Screening of crystals that contain tin for a target minimum direct gap

A minimum direct gap of 4.3 eV, within 0.1 eV, is sought among 9 crystals that contain tin. For this purpose, the candidates are calculated individually with VASP at the G0W0@PBEsol level. Prior to these calculations, all structures had been relaxed with r2SCAN.

For all candidates, the mean atomic mass is available beforehand. The values are listed below.

```
candidate          structure  mean atomic mass (u)
SnSiO4                  Cmmm                    35
Cs2SnF6                Fm-3m                    55
ZrSnS4                 P-4m2                    56
KSnAs                 P6_3mc                    78
CsSnBr3     cubic perovskite                    98
Si3Ge2SnN8                Cc                    33
ZrTiSn2O6              Fm-3m                    47
Ba2TiSnO6              Fm-3m                    54
AgSnBO4                  I-4                    43
```

In earlier results for crystals that contain tin, the mean atomic mass and the minimum direct gap mostly change in opposite directions. This relation, limited to crystals that contain tin, served as a guide in the search. A first calculation is performed for KSnAs and yields a minimum direct gap of 0.5 eV. With the result below the target, ZrTiSn2O6 is selected next for its lower mean atomic mass of 47 u. This yields 2.1 eV. Since the value is too low, the search moves to a lower mean atomic mass. For Si3Ge2SnN8, with 33 u, 4.3 eV is obtained. This crystal is thus the one sought, and no further candidates were calculated. In total, three runs were made.